### Which biaxial strain in the (0001) plane gives Ga4SbAs2P (R3m) the wanted density

Finding the biaxial strain in the (0001) plane at which the density of Ga4SbAs2P (R3m) is 5.01 g/cm³, within 0.01 g/cm³, took several PET-OMAD-S calculations in UPET 0.3.1, which I describe below. The settings open to us are 0, +1, +2 and +3 %, and no other values can be run.

My starting point was 0 %, and the result there was 5.16 g/cm³.

Since the value was too high and stretching a crystal usually lowers its density, the sensible next step was +1 %. It gave 5.09 g/cm³.

A linear estimate from the last two runs gives roughly +2.1 %, and since +2 % is the nearest available setting, I ran that and obtained 5.01 g/cm³.

Since this lies within the tolerance, the search was complete after three runs.